The aim is to find the share of B replaced by Al at which the longitudinal speed of sound of BP (zinc blende) reaches 8.38 km/s, within 0.20 km/s. Calculations with PBEsol in Quantum ESPRESSO 7.5 are used to answer this. Only the settings 0, 25, 50, 75 and 100 % were available for the runs.

The search begins at 100 %, with a result of 7.93 km/s.

The opening run sat at one end of the available settings, and the value it produced was too low. The remaining candidates all lie on one side, so 75 % comes next. Its result is 8.45 km/s. This is within the tolerance of the target, so the search ends here.